# Crystals of space group P6_3/mmc: screening by transverse speed of sound

Calculations with PBEsol in Quantum ESPRESSO 7.5 are used to identify, among 10 crystals of space group P6_3/mmc, a crystal with a transverse speed of sound of 4.02 km/s, within 0.10 km/s. Candidates are taken one at a time. The candidates and their known mean atomic mass are listed below.

| candidate | mean atomic mass (u) |
|---|---|
| Ti2SiN | 34 |
| Li3As | 24 |
| Li3P | 13 |
| CuScO2 | 35 |
| SrAuSb | 135 |
| Li3N | 9 |
| NaNbS2 | 45 |
| KLiTe | 58 |
| LiO | 11 |
| RbAuTe | 137 |

In selecting candidates, use was made of the observation that crystals of space group P6_3/mmc with a higher mean atomic mass mostly have a lower transverse speed of sound, according to earlier results.

Starting with NaNbS2, the calculated value is 3.51 km/s. The value falls short of the target. The next candidate therefore has a lower mean atomic mass: Li3As, at 24 u, which gives 3.52 km/s. Since the result is too low, Li3N is chosen next for its lower mean atomic mass of 9 u. Its calculated value is 5.28 km/s. A linear estimate based on the two most recent results suggests a mean atomic mass near 20 u. Calculated next is Li3P, the nearest remaining at 13 u, giving 4.86 km/s. The search ended without a result. On the evidence of the computed values and the rule that guided the selection, the sought crystal would have a mean atomic mass between 13 u and 24 u, but none of the remaining untried candidates falls within that range. The closest value obtained was that of Li3As, at 3.52 km/s.